The target is a minimum direct gap of 7.817 eV, within 0.300 eV, among 12 crystals that contain cadmium. Each candidate's minimum direct gap is calculated in turn with GLLB-SC in GPAW. The geometries come from a prior relaxation with PBE.

The candidates and their known mean atomic masses are as follows.

```
candidate           mean atomic mass (u)
Cs2CdCl4 (I4/mmm)                  74.29
ZnCdTe2 (Pmn2_1)                  108.25
ZnCd2Te2S (Cm)                     96.24
Cd4Te3Se (P3m1)                   113.93
MgZnCd2Te4 (Cm)                   103.11
MgCdSe2 (R3m)                      73.66
Tl2CdSnTe4 (I-42m)                143.78
MgZn2CdSe4 (Pm)                    72.92
BeCd2SeS2 (Imm2)                   62.82
CaCdF4 (Pmmn)                      38.08
Ca3CdF8 (Pm-3m)                    32.05
ZnCd5Se6 (R3)                      91.77
```

Earlier results for crystals that contain cadmium show that those with a higher mean atomic mass mostly have a smaller minimum direct gap. I used this to choose the candidates.

The search begins with Tl2CdSnTe4, whose minimum direct gap is 1.204 eV. The value is too low, so a lower mean atomic mass is needed. BeCd2SeS2, at 62.82 u, gives 2.335 eV. The result is below the target, so I took Ca3CdF8, with a lower mean atomic mass of 32.05 u. It gives 9.013 eV. A straight line through the last two results puts the target at a mean atomic mass of about 37.56 u. Of those left, CaCdF4 comes nearest (38.08 u), and it gives 7.726 eV. This is the crystal in question. The search is finished after four runs.